Target: a density of states near the Fermi level of 1.06 states/eV per atom, within 0.04 states/eV per atom, among 10 films that contain platinum. Candidates are calculated one at a time with PBE in CP2K.

Earlier calculations give the following values of mean nearest-neighbour distance for the candidates.

| candidate | crystal structure | film | mean nearest-neighbour distance (Å) |
|---|---|---|---|
| NiPtSi(110) | I-4m2 | 5.9 Å | 2.37 |
| NiPtSi2(110) | P4mm | 9.2 Å | 2.37 |
| Pt2W5Si5Ge3(110) | – | 12 Å, Pt at the surface | 2.61 |
| VPt2(001) | Immm | 8.4 Å | 2.70 |
| AlNiPtAs(100) | Pmn2_1 | 3.7 Å | 2.44 |
| PtIrSi2(010) | P2_1/m | 5.3 Å | 2.37 |
| Ti2NiPt(100) | – | 9 Å, Ni at the surface | 2.56 |
| PtSi(001) | Pnma | 9.0 Å | 2.42 |
| Ti2Al7Pt6(10-10) | – | 11 Å, Ti at the surface | 2.50 |
| MnPt3(111) | Cu3Au type | 6.7 Å | 2.76 |

Guide for the choice: in earlier results on films that contain platinum, those with a larger mean nearest-neighbour distance mostly had a higher density of states near the Fermi level.

The first candidate is NiPtSi(110), with a density of states near the Fermi level of 0.31 states/eV per atom. That is too low. Next comes a crystal with a larger mean nearest-neighbour distance: Pt2W5Si5Ge3(110), at 2.61 Å. It gives 0.54 states/eV per atom. The value is too low. MnPt3(111), with a larger mean nearest-neighbour distance of 2.76 Å, comes next and gives 1.04 states/eV per atom. This crystal satisfies the search for 1.06 states/eV per atom. Total: three runs.